The question is which of 14 films that contain molybdenum reaches a work function of 4.811 eV within 0.040 eV. Calculations with PBE in CP2K address one candidate at a time. The table below lists the mean nearest-neighbour distance of every candidate, taken from earlier calculations.

| candidate | crystal structure | film | mean nearest-neighbour distance (Å) |
|---|---|---|---|
| PtMo(100) | Pmma | 11.2 Å | 2.708 |
| WMoN(110) | I4_1md | 4.5 Å | 1.973 |
| AgMo(110) | – | 9 Å, Ag at the surface | 2.682 |
| Ta2MoN3(11-20) | – | 9 Å, Mo at the surface | 2.151 |
| WMo(010) | Cmmm | 6.7 Å | 2.687 |
| W2MoSi6(001) | C222 | 19.8 Å | 2.525 |
| NbMo(010) | – | 9 Å, Mo at the surface | 2.730 |
| TiMoN2(11-20) | P-6m2 | 4.3 Å | 1.981 |
| MoSi2(0001) | P6_222 | 6.6 Å | 2.525 |
| WMoSi4(010) | – | 8 Å, Si at the surface | 2.542 |
| Nb2ReMo2(100) | – | 13 Å, Re at the surface | 2.632 |
| CoMo2S4(110) | C2/m | 9.2 Å | 2.301 |
| CoRhMo2(101) | – | 8 Å, Rh at the surface | 2.574 |
| CoMo(101) | – | 8 Å, Co at the surface | 2.545 |

Guide for the choice: in earlier results on films that contain molybdenum, those with a larger mean nearest-neighbour distance mostly had a larger work function.

First candidate: Ta2MoN3(11-20). Its work function is 4.466 eV.

That is too low. Next comes a crystal with a larger mean nearest-neighbour distance: CoMo2S4(110), at 2.301 Å. It gives 4.806 eV.

This crystal satisfies the search for 4.811 eV. Total: two runs.